# Finding a crystal of the desired density of states near the Fermi level among crystals that contain tungsten

The search covered 12 crystals that contain tungsten, and the aim was a density of states near the Fermi level of 0.747 states/eV per atom, within 0.020 states/eV per atom. The density of states near the Fermi level was obtained for each candidate in turn with rev-vdW-DF2 in CP2K. Before these calculations, the structures had been relaxed with a different method, PBE+D3(BJ).

For every candidate, the mean atomic mass had been known beforehand. The values are given below.

```
candidate	structure	mean atomic mass (u)
WSbBr	P-6m2	128.5
TaWSe2S2	P3m1	97.8
NbWSe4	Cm	98.8
WP2	I4/mmm	81.9
NbWSeS3	P3m1	75.3
NbW2S6	Cm	72.5
NbW2SeS5	Cm	77.8
WAsBr	P-6m2	112.9
WPBr	P-6m2	98.2
WBiBr	P-6m2	157.6
TaWTe2S2	P-6m2	114.0
WGe2	I4/mmm	109.7
```

Earlier results for crystals that contain tungsten had shown that those with a higher mean atomic mass mostly had a higher density of states near the Fermi level, and this guided the choice.

Starting with NbWSeS3, the calculation gave 0.454 states/eV per atom.

Too low a value led to WAsBr, whose mean atomic mass of 112.9 u was higher. The calculation gave 0.739 states/eV per atom.

This crystal was therefore the one sought, and the search ended after two runs.